Among 9 films with (100) faces that contain oxygen, we seek one whose electron affinity is 1.93 eV, to within 0.09 eV. Each candidate is calculated in turn with RPBE, using VASP. The structures on which these results rest had been relaxed with PBEsol beforehand.

For each candidate, the band gap has already been calculated. The table gives these values.

| candidate | crystal structure | film | band gap (eV) |
|---|---|---|---|
| NbGaO4(100) | C2/m | 6.0 Å | 3.650 |
| HfO2(100) | Pca2_1 | 7.8 Å | 4.169 |
| GeO2(100) | P4_2/mnm | 11.1 Å | 2.114 |
| YScO3(100) | C2/m | 11.6 Å | 3.812 |
| GaInO3(100) | C2/m | 12.7 Å | 1.973 |
| TiO2(100) | P4_2/mnm | 4.6 Å | 3.274 |
| ZrSiO4(100) | I-4m2 | 5.6 Å | 3.259 |
| Nb2O5(100) | Pmmn | 9.5 Å | 2.065 |
| Sr2HfTiO6(100) | I4/m | 11.2 Å | 3.083 |

The choice is guided by a tendency seen in earlier results for films with (100) faces that contain oxygen: a larger band gap mostly goes with a smaller electron affinity.

The first calculation, for Nb2O5(100), yields an electron affinity of 4.08 eV. The result exceeds the target. We therefore turn to TiO2(100), whose band gap is larger at 3.274 eV, and obtain 4.56 eV. The result for TiO2(100) has moved away from the target, contrary to the rule of thumb. Evidently the band gap is not all that determines the outcome. The search continues. As the result is too high, we proceed to YScO3(100), whose band gap of 3.812 eV is larger. The calculation gives 1.95 eV. The target is met by YScO3(100), at 1.95 eV. In all, three runs were needed.